## The biaxial strain in the (0001) plane at which Ta3WMo3 (R3m) reaches a chosen mean nearest-neighbour distance

I looked for the biaxial strain in the (0001) plane at which Ta3WMo3 (R3m) has a mean nearest-neighbour distance of 2.721 Å, allowing 0.002 Å either way, using PBEsol in VASP. Please keep in mind that the runs are restricted to -2.25, -1.5, -0.75 and 0 %.

A first run at 0 % gave a value of 2.725 Å. It is known that stretching a crystal usually moves its atoms apart. As the value was too high, the next run used -1.5 %, and the result was 2.709 Å. As the runs at -1.5 % and 0 % lie on either side of the target, the next run was at -0.75 %, between them, giving 2.720 Å. With this result the target is met within the tolerance, after three runs. If one interpolates between the runs, a value of exactly 2.721 Å corresponds to about -0.600 %.

For completeness, the table below gives every run, in the order in which it was carried out.

| strain (%) | mean nearest-neighbour distance (Å) |
|---|---|
| 0 | 2.725 |
| -1.5 | 2.709 |
| -0.75 | 2.720 |